**Band gap of SiO2 (P3_221) as a function of isotropic strain**

The aim is to find the isotropic strain at which SiO2 (P3_221) has a band gap of 5.86 eV, within 0.01 eV. Method: PBE in the unnamed code. Calculations can be done at -3, -2.25, -1.5, -0.75 and 0 % and at no other setting.

The search starts at -1.5 %, with a result of 5.80 eV. That is too low, and one run does not show which way to go. A second run at 0 % gives 5.68 eV. The last two results, joined by a straight line, hit the target at about -2.25 %. A run at -2.25 %, the nearest setting, gives 5.86 eV. This is within the tolerance of the target, so the search ends.